We search 10 crystals that contain oxygen for one with a mean nearest-neighbour distance of 1.9426 Å within 0.0200 Å, calculating mean nearest-neighbour distance with MS-B86bl in VASP for one candidate at a time.

The following table lists the known mean atomic mass of each candidate.

| candidate | structure | mean atomic mass (u) |
|---|---|---|
| Ca2CuO3 | Immm | 31.95 |
| Cu6SiO8 | F-43m | 35.82 |
| BeO | zinc blende | 12.51 |
| YInCO | P6_3mc | 57.93 |
| Ba2IrO4 | I4/mmm | 75.84 |
| WO3 | P6/mmm | 57.96 |
| SrMgO2 | P4/mmm | 35.98 |
| BaNbO3 | cubic perovskite | 55.65 |
| Si3GeO8 | Pmmm | 23.74 |
| RuO2 | rutile | 44.36 |

Previous results for crystals that contain oxygen establish a tendency for the mean nearest-neighbour distance to be larger where the mean atomic mass is higher. The search makes use of this. The first calculation, for YInCO, yields 2.2440 Å. Since the result is too high, the next candidate has a lower mean atomic mass. Cu6SiO8, with 35.82 u, gives 1.8316 Å. From a linear fit to the last two results, the target corresponds to a mean atomic mass near 41.77 u. RuO2, at 44.36 u, is calculated next: 1.9459 Å. This is the crystal that was sought, and the search ends.